The aim is to identify, among 12 crystals of space group I4_1md, a crystal whose effective electron mass is 1.25 mₑ within 0.05 mₑ. Calculations with PBEsol in VASP 6.6.1 are performed on one candidate at a time. Previous calculations have established the minimum direct gap of each candidate, and these values are summarized in the table.

```
candidate  minimum direct gap (eV)
ZrTiO4                         2.5
SnSiO4                         2.4
BaPdTe                         0.4
HfSiO4                         3.3
TiSiO4                         1.5
MnCr2O4                        1.2
HfTiO4                         2.5
GeSnO4                         1.0
Sb2TeS2                        1.1
TaN                            0.8
NaBiSeS                        0.8
Al2Te3                         1.8
```

Earlier results for crystals of space group I4_1md show that those with a larger minimum direct gap mostly have a larger effective electron mass, and this tendency guides the choice of candidates. The search begins with ZrTiO4, for which the calculation gives 1.12 mₑ. As the result is too low, HfSiO4 is chosen next, its minimum direct gap of 3.3 eV being larger. It produces 1.30 mₑ. The value lies within the tolerance of the target, and the crystal sought has been identified after two runs.